For 14 crystals of space group P4/mmm, the question is which one reaches a c-axis phonon-limited resistivity at 300 K of 5.2 μΩ cm within 1.0 μΩ cm. One candidate after another is calculated with r2SCAN, using the unnamed plane-wave code.

For each candidate, the Fermi velocity is known from earlier calculations and is given here.

```
candidate	mean Fermi velocity (×10⁵ m/s)
NbPtRh2	3.832
Ti2CuMo	3.378
Ta2RuW	4.264
V3W	4.021
Al2CoRu	4.649
TaAl2Cu	6.850
HfTiCO	6.362
InAuPd2	6.420
NbMo3	7.446
TaAlIr2	7.424
Al2CuRh	7.405
TiAlW2	4.398
AlNiCu2	5.809
TiAlMo2	4.086
```

For crystals of space group P4/mmm, earlier results indicate that the c-axis phonon-limited resistivity at 300 K is mostly lower where the Fermi velocity is higher. This trend guides the choice.

The search starts with TaAl2Cu, whose c-axis phonon-limited resistivity at 300 K is found to be 6.7 μΩ cm. Too high a result leads to Al2CuRh, a candidate with a higher Fermi velocity (7.405 ×10⁵ m/s). The calculation gives 8.3 μΩ cm. For Al2CuRh, the result departs from the target instead of approaching it, so the Fermi velocity alone does not decide the outcome. The search goes on. A higher Fermi velocity is needed after this high result, and NbMo3, at 7.446 ×10⁵ m/s, is calculated next, giving 4.7 μΩ cm. This crystal is therefore the one sought, and the search ends.